Here the candidates are 11 films that contain arsenic, and the target is an electron affinity of 3.35 eV within 0.03 eV. We compute it with PBE in SIESTA for one crystal at a time. We did not relax the structures again, since they had already been relaxed with LDA.

Before starting, it helps to collect what earlier calculations tell us about the band gap of each candidate:

```
candidate          crystal structure   film  band gap (eV)
B3SbAs2(100)                    Imm2  3.5 Å          1.104
AlInSbAs(11-20)                 P3m1  4.3 Å          1.626
Ga2AsP(11-20)                    R3m  7.8 Å          1.088
Ga3AlAs4(010)                     Cm  7.9 Å          1.547
In5SbAs2P2(100)                I-4m2  8.6 Å          0.913
Al3BAs4(11-20)                   R3m  3.8 Å          1.552
AlGa4As3P2(11-20)                R3m  5.9 Å          0.271
AlIn4As2P3(11-20)                R3m  4.1 Å          1.837
Ga3As2N(11-20)                  P3m1  3.7 Å          2.189
K2NiAs2(100)                    Cmcm  6.4 Å          0.505
Al4InSbAs4(010)                 Imm2  4.1 Å          1.504
```

What we know from films that contain arsenic is that a larger band gap tends to come with a smaller electron affinity. The choice of candidates follows from this.

Our first candidate, AlGa4As3P2(11-20), gives 4.85 eV. The value exceeds the target. Next is B3SbAs2(100), with a larger band gap, namely 1.104 eV. The calculation gives 3.99 eV. From the last two results, a linear estimate gives a band gap of about 1.724 eV. Among the crystals not yet calculated, AlInSbAs(11-20) is closest with 1.626 eV. Its result is 3.49 eV. Fitting a straight line to the last two results points to a band gap of about 1.772 eV. The nearest candidate left is AlIn4As2P3(11-20) with 1.837 eV, and we find 3.41 eV. Drawing a straight line through the last two results, we expect the target at a band gap of roughly 1.995 eV. We take Ga3As2N(11-20) (2.189 eV) and obtain 3.19 eV. At this point the search has to stop. We were aiming for 3.35 eV, and the rule we followed, together with what the calculations gave, narrows the band gap to between 1.837 eV and 2.189 eV. No untried candidate sits in that interval. Of all five runs, the one for AlIn4As2P3(11-20) came nearest, at 3.41 eV.